**Which of the crystals of space group R-3m has the wanted mean nearest-neighbour distance**

We want to find, among 9 crystals of space group R-3m, a crystal whose mean nearest-neighbour distance is 2.0385 Å, allowing 0.0300 Å. The mean nearest-neighbour distance is calculated for one candidate after another with r2SCAN in GPAW 26.7.0. The mean atomic mass is already known for each candidate, as listed below.

| candidate | mean atomic mass (u) |
|---|---|
| Cs2ZrZn3F12 | 43 |
| Li7Au2N3 | 40 |
| Y | 89 |
| Ga | 70 |
| RbN3 | 32 |
| Sc3Zn2InO8 | 36 |
| Ga13Ge2 | 70 |
| MgGeP2 | 40 |
| NbMo | 94 |

Earlier results for crystals of space group R-3m show that those with a higher mean atomic mass mostly have a larger mean nearest-neighbour distance, and this guides the choice. We start with Cs2ZrZn3F12, which gives 2.1051 Å. Too high. The next candidate, Li7Au2N3, has a lower mean atomic mass of 40 u and gives 2.0481 Å. This is the crystal we were looking for, and the search ends here.